The task is to set the biaxial strain in the (100) plane so that the density of CuBSe2 (I-42d) is 5.661 g/cm³, give or take 0.005 g/cm³. We use HSE06 calculations in VASP. Only the following settings are possible for the runs: -0.5, 0, +0.5 and +1 %.

We start at 0 %. The result is 5.687 g/cm³. It is known that stretching a crystal usually lowers its density. The current value is too high, so the next setting was +1 %. This run gave 5.629 g/cm³. We draw a straight line through the last two results. It meets the target at about +0.45 %. So we run at +0.5 %, the closest available setting, and get 5.659 g/cm³. So the target of 5.661 g/cm³ is met within the tolerance. It took three runs.

The next table shows every run in the order it was done.

| strain (%) | density (g/cm³) |
|---|---|
| 0 | 5.687 |
| 1 | 5.629 |
| 0.5 | 5.659 |